The question here is which of 15 crystals of space group P3m1 has an elastic constant C11 of 113.43 GPa, within 10.00 GPa. The elastic constant C11 is calculated with SevenNet-l3i5 in SevenNet, one candidate at a time.

Earlier calculations give the mean nearest-neighbour distance for every candidate, as listed in the following table.

```json
[
  {"candidate": "EuSiN2", "mean nearest-neighbour distance (Å)": 1.89},
  {"candidate": "TiMoC", "mean nearest-neighbour distance (Å)": 2.10},
  {"candidate": "Si5GeSn2", "mean nearest-neighbour distance (Å)": 2.46},
  {"candidate": "CdGeN2", "mean nearest-neighbour distance (Å)": 1.95},
  {"candidate": "MgZn2CdSe4", "mean nearest-neighbour distance (Å)": 2.53},
  {"candidate": "CuAuSnBi", "mean nearest-neighbour distance (Å)": 2.74},
  {"candidate": "Si7SnC8", "mean nearest-neighbour distance (Å)": 1.91},
  {"candidate": "Co3Ni2Pd5", "mean nearest-neighbour distance (Å)": 2.57},
  {"candidate": "Si3Sn5", "mean nearest-neighbour distance (Å)": 2.65},
  {"candidate": "MgHg2S3", "mean nearest-neighbour distance (Å)": 2.53},
  {"candidate": "Mg2HgTe2Se", "mean nearest-neighbour distance (Å)": 2.73},
  {"candidate": "Mg2Cd2SeS3", "mean nearest-neighbour distance (Å)": 2.53},
  {"candidate": "Al3AsPN", "mean nearest-neighbour distance (Å)": 2.16},
  {"candidate": "HfSiSnC", "mean nearest-neighbour distance (Å)": 2.11},
  {"candidate": "K2Ge2CS", "mean nearest-neighbour distance (Å)": 2.54}
]
```

In earlier results for crystals of space group P3m1, the mean nearest-neighbour distance and the elastic constant C11 mostly move in opposite directions, those with a larger mean nearest-neighbour distance having a lower elastic constant C11. We follow this trend in choosing.

The search opens with CuAuSnBi, whose elastic constant C11 is 92.46 GPa. This is too low, so we turn to a crystal with a smaller mean nearest-neighbour distance: Si3Sn5, with 2.65 Å. It gives 71.34 GPa. Against expectation, Si3Sn5 moved away from the target, a reminder that the mean nearest-neighbour distance is only a rough guide. Since the result is too low, we move to MgZn2CdSe4, whose mean nearest-neighbour distance of 2.53 Å is smaller. Its result is 69.49 GPa. The result for MgZn2CdSe4 moved away from the target, against the rule of thumb, so the mean nearest-neighbour distance is evidently not all that matters. Since the result is too low, we move to Si5GeSn2, whose mean nearest-neighbour distance of 2.46 Å is smaller. Its result is 99.03 GPa. Being below the target, this points to a smaller mean nearest-neighbour distance, so we try Al3AsPN at 2.16 Å. It yields 113.27 GPa. It matches the target of 113.43 GPa, and the search stops with this crystal.